Screening tin-doped crystals by substitution energy

Which of 15 tin-doped crystals gives a substitution energy of 1.7 eV? We accept results within 0.1 eV. Calculations use r2SCAN in the unnamed code, one candidate at a time. The distance to the site's neighbours of every candidate is already known from earlier calculations. Here they are.

```
candidate,crystal structure,defect,mean distance to neighbours (Å)
Al4Ga4As5P3,Pm,"Sn-doped, cell of 32 atoms",2.60
AlFeCo2,Heusler,"Sn-doped, cell of 32 atoms",2.52
CoNi3MoSi7,R3m,"Sn-doped, cell of 36 atoms",2.47
Nb2O5,Pbam,"Sn-doped, cell of 28 atoms",2.00
Si4GeC2,R3m,"Sn-doped, cell of 42 atoms",2.45
Al5Cu3Ru2,P4/mmm,"Sn-doped, cell of 40 atoms",2.81
GaInAs2,R3m,"Sn-doped, cell of 28 atoms",2.70
Ga2AgAsSe2,I-4m2,"Sn-doped, cell of 30 atoms",2.71
CdP2,Pna2_1,"Sn-doped, cell of 24 atoms",2.50
BaMg2Ge2,I4/mmm,"Sn-doped, cell of 25 atoms",2.84
Al6Ni2CuPt,P3m1,"Sn-doped, cell of 30 atoms",2.54
MgGeP2,I-42d,"Sn-doped, cell of 32 atoms",2.70
Nb2GaC,P6_3/mmc,"Sn-doped, cell of 32 atoms",3.02
MnGaGe,P4/nmm,"Sn-doped, cell of 24 atoms",2.83
Ga2Ag2TeS3,C2,"Sn-doped, cell of 32 atoms",2.65
```

The choice is guided by earlier results for tin-doped crystals. They show that a larger distance to the site's neighbours mostly comes with a lower substitution energy.

The search begins with Sn-doped Al5Cu3Ru2, which gives 1.5 eV. This is too low. So we pick a crystal with a smaller distance to the site's neighbours: Sn-doped GaInAs2, at 2.70 Å. It gives 1.2 eV. With Sn-doped GaInAs2, the value moved away from the target. This shows that the distance to the site's neighbours is only a rough guide. Since the value is too low, we look for a smaller distance to the site's neighbours. Sn-doped Al4Ga4As5P3 has 2.60 Å. It gives 1.7 eV. This crystal meets the target of 1.7 eV within the tolerance. We stop here, after three runs.